Which of 9 crystals that contain indium has a mean nearest-neighbour distance of 2.13 Å, within 0.03 Å? To find out, we calculate the mean nearest-neighbour distance of one candidate after another with MACE-MPA-0 in MACE 0.3.16. Known values of the mean atomic mass for the candidates are collected in this table.

| candidate | structure | mean atomic mass (u) |
|---|---|---|
| In2Ag | P-3m1 | 112.5 |
| AlIn6As7 | Cm | 88.6 |
| Al4InSb5 | R3m | 83.2 |
| ZrMnInAu | P4mm | 114.5 |
| Al2In3SbAs4 | R3m | 82.0 |
| GaInAg2O4 | P-6m2 | 58.0 |
| Sc4InBN6 | P3m1 | 32.5 |
| AlInCu2O4 | R-3m | 41.6 |
| Al5Ga2InSb2As6 | Pm | 67.6 |

In earlier results for crystals that contain indium, crystals with a higher mean atomic mass were mostly found to have a larger mean nearest-neighbour distance. This is taken into account when selecting the next candidate. The search begins with In2Ag. Its calculated mean nearest-neighbour distance is 2.95 Å. Since the value is too high, the next candidate is GaInAg2O4, with a lower mean atomic mass of 58.0 u. Its result is 2.11 Å. This is the crystal that was looked for, so the search ends here.